The share of Ni replaced by Pt required for a prescribed lattice parameter a in CoNi3 (Cu3Au type)

At which share of Ni replaced by Pt does CoNi3 (Cu3Au type) attain a lattice parameter a of 3.811 Å within 0.020 Å? I address this question with r2SCAN in the unnamed plane-wave code. For this question I was limited to 0, 16.7, 83.3 and 100 %.

I start at 100 % and obtain 3.870 Å.

I began at an extreme of the setting range and obtained a value above the target. That left settings on one side only, and I continued with 16.7 %, which yielded 3.571 Å.

From a linear estimate based on the last two runs, I expect the target near 84 %. I run the closest available setting, 83.3 %, and obtain 3.823 Å.

This matches the target of 3.811 Å within the tolerance, so I stopped the search after three runs.